At which biaxial strain in the (0001) plane does the effective hole mass of AlBN2 (P3m1) come to 0.995 mₑ, to within 0.010 mₑ? This question is addressed through r2SCAN calculations carried out in VASP. The runs are restricted to -3, -1.5, 0, +1.5 and +3 %, and no other settings are available.

The initial run was made at +1.5 % and produced 0.826 mₑ. The result lies below the target. Since one run alone does not indicate the direction of change, a further calculation was performed at -1.5 %. It gave 0.989 mₑ. This value agrees with the target of 0.995 mₑ within the tolerance, and the search ends here.